Which of 13 crystals of space group R3 has a band gap of 1.37 eV, within 0.20 eV? We calculate the band gap for one candidate at a time, with PBE+D3 in CP2K 2026.2.

Past calculations have worked out the formation energy for each of these crystals. The table below collects them.

| candidate | formation energy (eV/atom) |
|---|---|
| Ba3Mg2CdB3O9F3 | -2.80 |
| ZnCdSn2O6 | -1.40 |
| ZnCuSn2O6 | -1.23 |
| SnPbCl6 | -1.10 |
| AlGa3O6 | -2.16 |
| Ba3Mg2ZnB3O9F3 | -2.83 |
| Ba3CaMg2B3O9F3 | -2.99 |
| AlGaIn2Se6 | -0.58 |
| AlGa2InO6 | -2.06 |
| Lu2GaInO6 | -2.61 |
| GaIn3O6 | -1.61 |
| LuGaIn2O6 | -2.11 |
| SnPbBr6 | -0.96 |

Earlier results for crystals of space group R3 show a pattern. Those with a higher formation energy mostly have a smaller band gap. This guides the choice of the next candidate.

The first candidate is SnPbCl6. Its band gap comes out at 2.32 eV. That is too high. So the next crystal should have a higher formation energy. We pick AlGaIn2Se6, with -0.58 eV/atom. It gives 0.00 eV. Fitting a straight line to the last two results gives a formation energy of about -0.89 eV/atom. So SnPbBr6 is next, at -0.96 eV/atom. Its result is 1.36 eV. This crystal is the one that was sought, and the search stops.